For SiC (P6_3mc), the biaxial strain in the (10-10) plane giving a mean nearest-neighbour distance of 1.8764 Å, within 0.0004 Å, was sought. The runs used PBEsol+D3(BJ) in VASP. Runs were available for -1, -0.5, 0, +0.5 and +1 %, and only for these.

Starting at 0 %, the calculation returned 1.8753 Å. The result up to this point was too low, and stretching a crystal usually moves its atoms apart. The search accordingly moved to +0.5 %, where the value was 1.8773 Å. The closest result was 1.8773 Å, obtained with +0.5 %. No setting fell within the tolerance: the neighbouring settings 0 % and +0.5 % gave results on either side of 1.8764 Å, and a straight line between them reached it at about +0.28 %.